Searching crystals that contain oxygen for a wanted volume per atom

Which of these 9 crystals that contain oxygen has a volume per atom of 11.2 Å³, within 0.3 Å³? I calculated the volume per atom one candidate at a time with LDA in SIESTA 5.4.2.

The mean atomic mass is already known for each candidate:

| candidate | mean atomic mass (u) |
|---|---|
| Li2MgNb2O7 (I4/mmm) | 28 |
| SnSO (P2_13) | 56 |
| MgAlGaO4 (Imma) | 26 |
| Zr2Si2SO7 (Cm) | 32 |
| SiGePb2O8 (C2/m) | 54 |
| Mg2GeSe2O2 (Cm) | 44 |
| MgZn2CdO4 (Amm2) | 41 |
| CaZrTiPbO6 (I-4) | 48 |
| Ca3SnO (Pm-3m) | 51 |

Guide for the choice: in earlier results for crystals that contain oxygen, those with a higher mean atomic mass mostly also have a larger volume per atom. Candidate 1 is Ca3SnO, with a volume per atom of 20.9 Å³. Too high. Going to a lower mean atomic mass, I picked MgAlGaO4 (26 u), which gives 9.8 Å³. A straight line through the last two results puts the target at a mean atomic mass of about 29 u. Among the remaining candidates, Li2MgNb2O7 comes nearest, at 28 u. It gives 11.1 Å³. This result fits, so this crystal is the answer and the search ends.